Among 10 crystals that contain platinum, we look for a density of states near the Fermi level of 0.332 states/eV per atom. Anything within 0.020 states/eV per atom will do. The density of states near the Fermi level comes from PBEsol calculations in VASP 6.6.1, done for one candidate after another. The table below lists the volume per atom for each candidate. These values come from earlier calculations.

```
candidate    structure  volume per atom (Å³)
Fe2CoPt2          I4mm                 12.72
PdPtSn2          P-3m1                 19.90
ZrPtGe2         Pmn2_1                 17.37
Pt3Ge       Cu3Au type                 15.00
Fe5Co3Pt2       P4/mmm                 11.95
MnAl2CoPt4        R-3m                 13.95
TaAlCoPt          P4mm                 13.67
PtPb3S4           Cmmm                 23.76
Zn3Pt3Bi2         Pmm2                 18.14
LiGaInPt         F-43m                 15.81
```

We can use a trend seen in crystals that contain platinum. Those with a larger volume per atom mostly have a lower density of states near the Fermi level. The first candidate is Zn3Pt3Bi2. Its density of states near the Fermi level comes out at 0.402 states/eV per atom. Above the target, so the next candidate should have a larger volume per atom. PdPtSn2, at 19.90 Å³, gives 0.405 states/eV per atom. With PdPtSn2, we got further from the target, not closer. The rule of thumb failed here. Other factors matter besides the volume per atom. The search continues. Since the value exceeds the target, the next candidate should have a larger volume per atom. This is PtPb3S4, at 23.76 Å³, which yields 0.335 states/eV per atom. This crystal meets the target, 0.332 states/eV per atom, and we stop after three runs.